We want the density of BaSrRu2O6 (Imm2) to be 6.641 g/cm³, give or take 0.006 g/cm³. The setting we change is the strain along [010] under uniaxial stress. Each run is a SevenNet-0 calculation in SevenNet. Keep the available settings in mind. They are -1.5, 0, +1.5 and +3 %, and nothing in between.

The first try is at 0 %, and it gives 6.657 g/cm³.
With the value too high, we look to what we know: stretching a crystal usually lowers its density. This points to +1.5 %, which gives 6.629 g/cm³.
Here the search ends without a match. Between the neighbouring settings 0 % and +1.5 %, the results bracket 6.641 g/cm³. Neither is close enough. The closer one is +1.5 %, at 6.629 g/cm³. A straight-line estimate puts the target at roughly +0.9 %.